For GeO2 (rutile), the lattice parameter c is to be brought to 2.856 Å, within 0.002 Å, by varying the pressure. Calculations with LDA in Quantum ESPRESSO supply the values. Results can be obtained at 0, 4, 8, 12 and 16 GPa, but not at intermediate settings.

A first calculation at 0 GPa yields 2.863 Å. It is established that pressure usually shortens the lattice parameters. With the value so far too high, the search continues at 4 GPa. The result is 2.855 Å. The target was 2.856 Å. This result is within the tolerance, so no further run is needed. Exactly 2.856 Å would correspond, by interpolation, to about 3.50 GPa.